### Required pressure for a target transverse speed of sound in NaH (rock salt)

We need the pressure that brings the transverse speed of sound of NaH (rock salt) to 4.237 km/s, within 0.030 km/s. Runs are made with PBE in Quantum ESPRESSO 7.5. Results can be obtained only for 0, 3, 6 and 12 GPa.

First run, at 0 GPa: 3.706 km/s. Run one was made at an extreme setting and came out too low. That leaves settings on one side only. 6 GPa is next, with a result of 4.076 km/s. The step was too small. Going further, to 12 GPa, gives 4.221 km/s. This is within the tolerance. The search ends after three runs.